This section determines the share of Bi replaced by Sb at which AlBiO3 (R3c) attains a gap between filled and empty levels of 2.80 eV, within 0.01 eV, using vdW-DF-cx calculations carried out in VASP. Relaxation of the crystal structures had been carried out with HSE06 before the present calculations. Calculations are available at 0, 7.14, 12.5 and 25 % and at no other settings.

The search opens with a run at 0 %, which gives 3.02 eV. The first run was placed at one end of the range of settings, and its result came out too high. Only settings on one side are left to try, so the search moves to 7.14 %, which gives 2.95 eV. Fitting a straight line to the last two runs gives an estimate of about 22.4 % for the target. With 25 % as the nearest available setting, the result is 2.80 eV. The target of 2.80 eV is thereby met within the tolerance, after three runs in all.